**A target ionisation energy among films with (11-20) faces**

Here we search among 9 films with (11-20) faces for one with an ionisation energy of 5.33 eV, within 0.07 eV. Each candidate is calculated in turn with PBEsol in GPAW 26.7.0. The calculations start from structures that had already been relaxed with PBE.

Earlier calculations provide the band gap of every candidate. We collect them in the following table.

| candidate | crystal structure | film | band gap (eV) |
|---|---|---|---|
| ZnCdO2(11-20) | P3m1 | 6.9 Å | 0.901 |
| Sc3Al2BN6(11-20) | – | 9 Å, B at the surface | 0.776 |
| GeSn2C(11-20) | R3m | 4.0 Å | 0.458 |
| AlN(11-20) | wurtzite | 7.8 Å | 2.684 |
| Zn2CdTe3(11-20) | P3m1 | 4.5 Å | 2.347 |
| InN(11-20) | wurtzite | 7.1 Å | 0.520 |
| Al2O3(11-20) | R3m | 10.6 Å | 3.255 |
| TiSiC2(11-20) | P6_3mc | 8.1 Å | 0.570 |
| Pb3TeSeS(11-20) | P3m1 | 8.9 Å | 1.140 |

Earlier results for films with (11-20) faces show that those with a larger band gap mostly have a higher ionisation energy, and we use this to guide the choice.

For the first candidate, Sc3Al2BN6(11-20), the calculation gives 3.70 eV. The value is too low. AlN(11-20) has a larger band gap, namely 2.684 eV, so it comes next, giving 5.71 eV. A straight line through the last two results puts the target at a band gap of about 2.323 eV. Of the candidates left, Zn2CdTe3(11-20) comes nearest (2.347 eV), and it gives 5.44 eV. The result is above the target, so we pick a crystal with a smaller band gap. Pb3TeSeS(11-20), at 1.140 eV, gives 4.85 eV. After four runs, the search stops without finding the crystal. The rule behind the search places its band gap between 1.140 eV and 2.347 eV, and no candidate left untried has a value there. The nearest we came was Zn2CdTe3(11-20), with 5.44 eV.